### Finding a crystal with a chosen minimum optical phonon frequency among crystals of space group P3m1

Calculations with PBEsol in the unnamed plane-wave code are used to find, among 9 crystals of space group P3m1, one whose minimum optical phonon frequency is 144 cm⁻¹ within 6 cm⁻¹. Candidates are taken one at a time. The table below gives the bulk modulus of each candidate, taken from earlier calculations.

| candidate | bulk modulus (GPa) |
|---|---|
| HfTa2SiC4 | 192.63 |
| Hg6TeSeS4 | 53.93 |
| Hg2TeSe | 45.40 |
| B2PN | 222.69 |
| HfRuN | 221.16 |
| Nb2V2CN3 | 324.50 |
| Al3As2P | 76.82 |
| CuAgIrRu | 219.74 |
| TaVN | 266.22 |

Earlier results for crystals of space group P3m1 show that those with a higher bulk modulus mostly have a higher minimum optical phonon frequency. This trend, which holds for crystals of space group P3m1, guides the choice of candidates.

Beginning with Hg6TeSeS4, the result is 13 cm⁻¹. Too low, so the search moves to a higher bulk modulus. HfRuN, at 221.16 GPa, yields 137 cm⁻¹. On a straight line through the two latest results, the target corresponds to a bulk modulus of about 230.60 GPa. Among the remaining candidates B2PN is nearest, with 222.69 GPa. Its value is 266 cm⁻¹. The search was closed after three runs without a match. On the results so far and the rule guiding the search, the crystal sought should have a bulk modulus between 221.16 GPa and 222.69 GPa, yet none of the untried candidates falls within that interval. The closest value found was that of HfRuN, at 137 cm⁻¹.